### Searching films with (100) faces for a given net spin moment per atom

The question is which of 11 films with (100) faces has a net spin moment per atom of 0.322 μB, within 0.050 μB. I calculated the net spin moment per atom one candidate at a time with r2SCAN+rVV10 in the unnamed code. The crystal structures come from a prior PBEsol relaxation. Here is the density of states near the Fermi level for each candidate, taken from earlier calculations:

| candidate | crystal structure | film | DOS within 0.2 eV of the Fermi level (states/eV per atom) |
|---|---|---|---|
| LaMnAs(100) | P4/nmm | 10.0 Å | 0.65 |
| TiNbO4(100) | I-4m2 | 5.9 Å | 0.25 |
| CaCo2P2(100) | I4/mmm | 7.6 Å | 0.48 |
| ThFe2SiC(100) | Cmcm | 5.8 Å | 0.75 |
| LaFeSi(100) | P4/nmm | 4.0 Å | 0.46 |
| MgMnGe(100) | P4/nmm | 5.7 Å | 0.55 |
| FeMoSi2(100) | P2_1 | 13.9 Å | 0.58 |
| CoNiRu(100) | P2_1/m | 8.7 Å | 1.12 |
| VO2(100) | P4_2/mnm | 6.8 Å | 0.35 |
| Co4Pd2Pt(100) | – | 10 Å, Pt at the surface | 0.83 |
| Co4Pd3(100) | – | 10 Å, Pd at the surface | 0.82 |

I chose the next candidate using a trend from earlier results: for films with (100) faces, a higher density of states near the Fermi level mostly means a larger net spin moment per atom.

First I calculated Co4Pd2Pt(100) and got 1.275 μB. With the value too high, the next candidate is VO2(100), with a lower density of states near the Fermi level (0.35 states/eV per atom). It yields 0.333 μB. So this crystal is the answer, after two runs.